## Matching a target band gap within a set of films that contain gallium

The question is which of 10 films that contain gallium reaches a band gap of 1.16 eV within 0.08 eV. Calculations with PBEsol in Quantum ESPRESSO address one candidate at a time. The table below lists the mean nearest-neighbour distance of every candidate, taken from earlier calculations.

| candidate | crystal structure | film | mean nearest-neighbour distance (Å) |
|---|---|---|---|
| Ga3AsP2(100) | I-4m2 | 7.8 Å | 2.35 |
| GaN(110) | zinc blende | 9.6 Å | 1.91 |
| GaNi2Sb(100) | Pmn2_1 | 5.5 Å | 2.40 |
| AlGa3As2P2(010) | Cm | 9.8 Å | 2.37 |
| Ga2InN3(100) | Cmc2_1 | 14.9 Å | 1.95 |
| GaIn2N3(11-20) | P3m1 | 6.8 Å | 1.99 |
| Ga2Cu(001) | P4/mmm | 5.8 Å | 2.62 |
| AlGaO3(110) | C2/m | 11.6 Å | 1.78 |
| LiGaPb2O6(10-10) | P-31m | 9.3 Å | 1.93 |
| NbGaO4(100) | C2/m | 6.0 Å | 1.89 |

Among films that contain gallium, a larger mean nearest-neighbour distance mostly goes with a smaller band gap, according to earlier results. The search uses this.

GaIn2N3(11-20) is calculated first: 0.75 eV. Below target. NbGaO4(100), whose mean nearest-neighbour distance is smaller at 1.89 Å, gives 3.66 eV. The last two results, joined by a straight line, place the target near a mean nearest-neighbour distance of 1.98 Å. Ga2InN3(100), with 1.95 Å, is closest of those left. Result: 1.16 eV. This crystal is the one sought. Search complete.